The question here: at what pressure does the volume per atom of Al5InAs3N3 (P3m1) reach 15.16 Å³, within 0.07 Å³? We answer it with PBE+D3(BJ) calculations in VASP 6.6.1. In this set of calculations, runs are possible at 0, 2, 4, 6 and 8 GPa and nowhere in between.

The first run, at 0 GPa, gives 16.28 Å³. We are too high at the moment. Recall that pressure lowers the volume per atom. Following that, we try 2 GPa next, which gives 15.88 Å³.

Drawing a straight line through the last two results, we expect the target at about 5.6 GPa. At 6 GPa, the nearest setting we can use, the result is 15.18 Å³. That is within the tolerance, so the search ends here after three runs.

For reference, every run from this section is collected in the following table, from first to last.

| pressure (GPa) | volume per atom (Å³) |
|---|---|
| 0 | 16.28 |
| 2 | 15.88 |
| 6 | 15.18 |